**Locating a crystal with a chosen entropy at 298 K among crystals of space group I-4**

We look for a crystal among 12 crystals of space group I-4 whose entropy at 298 K is 8.49 J/(K·mol of atoms), to within 0.50 J/(K·mol of atoms). Each candidate is calculated separately with PET-OMAD-S, using UPET.

We begin from values obtained in earlier calculations. The volume per atom of each candidate is shown below.

```
candidate   volume per atom (Å³)
Ga2HgS4                    22.24
LiGa2CuTe4                 27.88
Sc2CdSe4                   28.79
AlInHgSe4                  27.08
GaInCu2Te4                 28.33
Ga2HgTe4                   31.24
Al2CdTe4                   31.64
Ga2HgSe4                   25.29
Li2AlGaTe4                 29.37
GaInCdTe4                  32.59
TiSnS4                     25.68
BNO4                        8.08
```

To guide the choice, we rely on a trend seen in earlier results for crystals of space group I-4: where the volume per atom is larger, the entropy at 298 K is mostly higher as well.

1. For LiGa2CuTe4, the first candidate, the entropy at 298 K is 39.36 J/(K·mol of atoms).
2. Too high. The next candidate should have a smaller volume per atom, so we take Ga2HgS4, whose volume per atom is 22.24 Å³. Result: 32.51 J/(K·mol of atoms).
3. We are above the target and go to a smaller volume per atom: the calculation for BNO4, with a volume per atom of 8.08 Å³, yields 8.36 J/(K·mol of atoms).

This crystal is therefore the one we were looking for, and the search ends after three runs.